For TaNb3As2P2 (Cm), the biaxial strain in the (010) plane is sought at which the volume per atom equals 16.44 Å³ to within 0.02 Å³. The calculations use PBEsol in VASP 6.6.1. Runs can be carried out at the following settings only: 0, +0.75, +1.5 and +2.25 %.

The first run, at 0 %, gives 16.31 Å³. The value obtained is too low. Physically, stretching a crystal usually gives it more volume. The search accordingly proceeds to +0.75 %, with a result of 16.44 Å³. This value meets the tolerance, and no further runs are needed.